**Setting the Poisson's ratio of AlAs (zinc blende) by variation of share of Al replaced by Ga**

Target for this series: a Poisson's ratio of 0.261 for AlAs (zinc blende), within 0.001, by adjusting the share of Al replaced by Ga. Calculations are done with PBEsol in GPAW. No settings other than 0, 25, 50, 75 and 100 % could be computed in this series.

At 50 %, the result was 0.263.

As the value is too high and the direction is not yet known, a second point was calculated at 75 %. The result was 0.258.

The target of 0.261 is bracketed by the results for 50 % and 75 %, which are neighbours among the available settings. Both miss the tolerance, so no setting is accepted. The result for 50 % is the closest, at 0.263. By linear interpolation the target would be reached at about 60 %.